Calculations with PBEsol in VASP were run to find the biaxial strain in the (0001) plane that brought the Fermi velocity of Cd2TeSe (R-3m) to 5.74 ×10⁵ m/s within 0.08 ×10⁵ m/s. No runs could be made outside the settings -2.4, -1.2, 0, +1.2 and +2.4 %.

At +1.2 %, the initial run yielded 4.39 ×10⁵ m/s. This was too low. With only one run, the direction was not yet known, so a second run was made at +2.4 %. It gave 4.17 ×10⁵ m/s.

That step was in the wrong direction. A run at -1.2 % on the opposite side followed and returned 5.25 ×10⁵ m/s. The last two runs, joined by a straight line, indicated about -2.8 %. At -2.4 %, the closest available, the result was 5.71 ×10⁵ m/s. That value lay within the tolerance, and the search was closed.

All runs from the steps above were collected in the table below, earliest first.

| strain (%) | mean Fermi velocity (×10⁵ m/s) |
|---|---|
| 1.2 | 4.39 |
| 2.4 | 4.17 |
| -1.2 | 5.25 |
| -2.4 | 5.71 |